Searching crystals of space group P-4m2 for a wanted minimum direct gap

We look for a minimum direct gap of 4.53 eV, to within 0.10 eV, among 14 crystals of space group P-4m2, calculating the candidates one by one with r2SCAN0 in VASP 6.6.1. The crystal structures had been relaxed with PBE before these calculations.

Each candidate comes with a known mean atomic mass, as listed below.

| candidate | mean atomic mass (u) |
|---|---|
| NbAlO4 | 31 |
| HfTiO4 | 48 |
| Ga2SbP | 73 |
| HfSnO4 | 60 |
| Ga2SbAs | 84 |
| SiSnC2 | 43 |
| Ga2PN | 46 |
| SiPbC2 | 65 |
| Ga2AsP | 61 |
| TiSiC2 | 25 |
| Al2SbAs | 63 |
| Hf2NiPtGe2 | 126 |
| ZrHfO4 | 56 |
| GeSiC2 | 31 |

Previous results for crystals of space group P-4m2 point to a simple trend, in which those with a higher mean atomic mass mostly have a smaller minimum direct gap. The choice of candidates follows this trend. Our first choice is ZrHfO4. Its minimum direct gap is 7.14 eV. The value is too high. Ga2SbAs has a higher mean atomic mass, namely 84 u, so it comes next, giving 1.25 eV. Drawing a straight line through the last two points, we expect the target at a mean atomic mass of roughly 68 u. SiPbC2, with 65 u, is nearest among those left. Its result is 2.63 eV. The value is too low. HfSnO4 has a lower mean atomic mass, namely 60 u, so it comes next, giving 4.56 eV. Its value matches the target of 4.53 eV within the tolerance, so this is the crystal the search was meant to find.